### Finding the pressure at which GeN2 (Pa-3) reaches a chosen lattice parameter a

For GeN2 (Pa-3), the task is to find the pressure at which the lattice parameter a comes to 4.6110 Å, give or take 0.0050 Å. The runs were done with PBEsol in SIESTA 5.4.2. Keep in mind that we can only run the calculations at 0, 5, 10, 15 and 20 GPa, so the answer has to be one of those settings.

The first run, at 0 GPa, gives 4.7153 Å. The current result is too high, and pressure usually shortens the lattice parameters. Putting those two together, the next setting to try was 5 GPa. It gave 4.6847 Å.

A straight line through the last two runs reaches the target at about 17.0 GPa. The nearest setting available is 15 GPa, which gives 4.6321 Å. Drawing a straight line through the last two results puts the target at roughly 19.0 GPa. The closest setting I could use is 20 GPa, and it gives 4.6091 Å. That is within the tolerance, so the search stops here.